For LaPb3 (Cu3Au type), we seek the share of Pb replaced by Sn that yields a formation energy of -0.650 eV/atom to within 0.006 eV/atom, by means of LDA calculations in Quantum ESPRESSO. The search is restricted to the discrete settings 0, 33.3, 66.7 and 100 %.

The first calculation, at 66.7 %, gives -0.603 eV/atom.

This exceeds the target, and a single run does not indicate the direction of change, so a second run is performed at 33.3 %, giving -0.562 eV/atom.

The direction of the last step was incorrect. Reversing to 100 % gives -0.651 eV/atom.

The search is complete: 100 % gives -0.651 eV/atom, meeting the target after three runs.

Interpolation between runs places the exact target of -0.650 eV/atom at approximately 99.3 %.